At what biaxial strain in the (001) plane does the net spin moment per atom of MnS (rock salt) come to 2.11 μB, give or take 0.01 μB? This search answers the question with rev-vdW-DF2 calculations run in VASP 6.6.1. Runs are available at -2.4, -1.2, 0, +1.2 and +2.4 % and at no other settings.

Starting at -2.4 %, we get a result of 2.07 μB.

With the starting setting at the edge of what is available and its result below the target, the search can only proceed in one direction. It moves to 0 %, where the calculation returns 2.14 μB.

The linear estimate from the last two runs is about -1.0 %. The nearest setting we can use is -1.2 %, and it gives 2.11 μB.

That is within the tolerance, and the search stops here, after three runs in total.